We search for the biaxial strain in the (0001) plane that brings the minimum direct gap of AlGa2In3P6 (P31m) to 1.55 eV, within 0.02 eV, using HSE06@PBE calculations in GPAW 26.7.0. The crystal structures were relaxed beforehand with PBEsol. Runs can be made at -2, -1, 0, +1 and +2 % and at no other settings.

We start at 0 % and obtain 1.76 eV. Since the value is too high and one point gives no direction, +2 % is tried next, giving 1.54 eV. This is within tolerance of the target, 1.55 eV, and the search ends after two runs.